There are 11 crystals of four elements to choose from. We look for one with a mean nearest-neighbour distance of 2.133 Å, within 0.030 Å. The mean nearest-neighbour distance is calculated with LDA in CP2K, one candidate at a time.

The following table gives the known mean atomic mass of every candidate.

```
candidate    structure  mean atomic mass (u)
GaInCu2O4        P-3m1                    47
TiAlBi2O6        Fm-3m                    59
Cd2Hg2Te3Se         Pm                   136
Al2Ga3InP6        P3m1                    47
Al2SnPbO6        P-3m1                    48
ScGeSe2I         I-4m2                    80
Ag2BiSbO6           R3                    64
ZnHg3Te2Se2         Cm                   135
Sc2AlGaN4          R3m                    30
In2Sb2Te3S3         Cm                    95
Mg6ZnCdSe8        C2/m                    60
```

We know something about crystals of four elements from earlier results. Their mean atomic mass and mean nearest-neighbour distance mostly rise together. So a candidate with a higher mean atomic mass likely has a larger mean nearest-neighbour distance.

Mg6ZnCdSe8 is calculated first. Its mean nearest-neighbour distance is 2.688 Å.

The result is above the target. The next candidate should have a lower mean atomic mass. We take Sc2AlGaN4, whose mean atomic mass is 30 u. It gives 2.122 Å.

The value agrees with 2.133 Å within the tolerance. So this crystal is the one we wanted.